For 13 crystals that contain tin, the mean nearest-neighbour distance is computed candidate by candidate with MACE-MPA-0 in MACE 0.3.16 until one reaches 2.5111 Å within 0.0500 Å.

The mean atomic mass of each candidate is known beforehand and listed below.

| candidate | structure | mean atomic mass (u) |
|---|---|---|
| LaAlSnPbO6 | F-43m | 59 |
| SiGeSn6O16 | Pmmm | 45 |
| BaSn2PbO6 | P4/mmm | 68 |
| CoAgAu2Sn4 | P2/m | 129 |
| Cu3AuSn4 | P2/m | 108 |
| BaSrTiSnO6 | I-4 | 49 |
| Sn8Sb4Br3Cl | R-3m | 107 |
| SrCaSn2O6 | Imm2 | 46 |
| Zn2SiSnO6 | R-3 | 37 |
| Hf2TiSnO8 | P2 | 54 |
| LiSnPb | P6_3/mmc | 111 |
| GeSn | C2/m | 96 |
| Si2SnO6 | C2 | 30 |

The selection is guided by earlier results for crystals that contain tin: in these, mean atomic mass and mean nearest-neighbour distance mostly increase together.

For Sn8Sb4Br3Cl, the first candidate, the calculated mean nearest-neighbour distance is 3.1151 Å.

This is above the target, so the next candidate has a lower mean atomic mass: BaSn2PbO6, with a mean atomic mass of 68 u. It gives 2.2433 Å.

The result is too low. Next is a crystal with a higher mean atomic mass: GeSn, with 96 u. It gives 2.7666 Å.

The search concludes with a negative result. From the values obtained and the guiding rule, the mean atomic mass of the sought crystal is bounded by 68 u and 96 u. No untried candidate falls between these bounds. The closest result, 2.7666 Å, was obtained for GeSn, after three runs in total.